# Selecting one of the films that contain lead by ionisation energy

The aim was to find, among 11 films that contain lead, one whose ionisation energy is 6.443 eV to within 0.040 eV. I used PBEsol in GPAW 26.7.0 and calculated one candidate at a time.

Earlier calculations give the band gap of all candidates, as listed below.

| candidate | crystal structure | film | band gap (eV) |
|---|---|---|---|
| PbCl2(110) | fluorite | 7.3 Å | 3.002 |
| SnPbTeS(11-20) | R3m | 8.6 Å | 0.802 |
| SnPbSeS(11-20) | P3m1 | 8.2 Å | 0.595 |
| Pb5Te3Se2(010) | C2/m | 12.6 Å | 0.824 |
| Sr3Pb2S5(001) | – | 15 Å, Pb at the surface | 1.233 |
| PbGeO3(001) | C2/m | 13.4 Å | 1.328 |
| Pb3Se2S(11-20) | P-3m1 | 8.5 Å | 1.057 |
| Pb2O3(010) | Cmcm | 22.2 Å | 1.075 |
| CdSnPbTe3(11-20) | P3m1 | 8.8 Å | 0.434 |
| CdPbS2(10-10) | R-3m | 6.9 Å | 1.144 |
| Pb3SeS2(10-10) | P-3m1 | 14.6 Å | 0.651 |

Among films that contain lead, earlier results show that those with a larger band gap mostly have a higher ionisation energy. I used this to guide the choice.

A first run for Sr3Pb2S5(001) gives 4.656 eV. That is too low, so I turned next to a crystal with a larger band gap: PbCl2(110), whose band gap is 3.002 eV. It gives 6.439 eV. The candidate PbCl2(110) gives 6.439 eV and meets the target of 6.443 eV, after two runs.